## Setting the density of Si3SnO8 (Pmmm) by adjusting the biaxial strain in the (001) plane

This page records a search for the biaxial strain in the (001) plane at which the density of Si3SnO8 (Pmmm) comes to 5.29 g/cm³, with a tolerance of 0.02 g/cm³. All runs use PBEsol in VASP 6.6.1. Any answer must be taken from the settings that can actually be run, which are -2, -1, 0, +1 and +2 %.

Starting at +2 %, the result is 4.92 g/cm³. The value so far is too low. Since stretching a crystal usually lowers its density, the next run moves to +1 %, which gives 5.01 g/cm³. On a straight line through the two most recent points, the target would be met at about -2.1 %. The closest available setting, -2 %, gives 5.28 g/cm³. That is close enough to the target of 5.29 g/cm³, and the search stops after three runs.